It was to be found which of 9 crystals that contain arsenic reaches a minimum direct gap of 0.49 eV, within 0.06 eV. For this, the candidates were calculated one at a time with GLLB-SC, using GPAW. Before these calculations, the structures were relaxed with PBEsol. Below, each candidate is given with its mean atomic mass, which was known in advance.

<table>
<tr><th>candidate</th><th>mean atomic mass (u)</th></tr>
<tr><td>FeAs2 (Pnnm)</td><td>68.6</td></tr>
<tr><td>BaZnAsF (P4/nmm)</td><td>74.2</td></tr>
<tr><td>RuAs2 (Pnnm)</td><td>83.6</td></tr>
<tr><td>NbAsO4 (Pna2_1)</td><td>38.6</td></tr>
<tr><td>MgGeAs2 (Pna2_1)</td><td>61.7</td></tr>
<tr><td>Ga3InAsP3 (Cm)</td><td>61.5</td></tr>
<tr><td>Al2GaAs2P (P3m1)</td><td>50.8</td></tr>
<tr><td>Al2GaAs2P (Imm2)</td><td>50.8</td></tr>
<tr><td>Ga3AlAs4 (Amm2)</td><td>67.0</td></tr>
</table>

For crystals that contain arsenic, a higher mean atomic mass has been found in earlier results to go mostly with a smaller minimum direct gap. The choice was guided by this.

1. The first candidate taken was Ga3AlAs4, and its minimum direct gap came out as 1.23 eV.
2. Too high a result was obtained, and the next candidate, BaZnAsF, was picked for its higher mean atomic mass of 74.2 u. Its result is 0.53 eV.

This agrees with the target of 0.49 eV within the tolerance, and the search was concluded with this crystal. In total, two runs were made.